Dependence of the lattice parameter c of Fe4Co2NiPd (P4mm) on the pressure

The aim is to find the pressure at which the lattice parameter c of Fe4Co2NiPd (P4mm) reaches 12.9186 Å, within 0.0040 Å. Calculations with PBEsol in VASP are used to answer this. Calculations are available only at the settings 0, 2, 4 and 6 GPa.

The first run, at 6 GPa, gives 12.8468 Å. It is established that pressure usually shortens the lattice parameters. Since the value so far is too low, the search moved to 4 GPa, where the calculation gave 12.8662 Å. A straight line fitted to the previous two runs crosses the target at about −1.4 GPa. The next calculation uses the closest available setting, 0 GPa, and yields 12.9171 Å. This is close enough to the target of 12.9186 Å, and the search stops.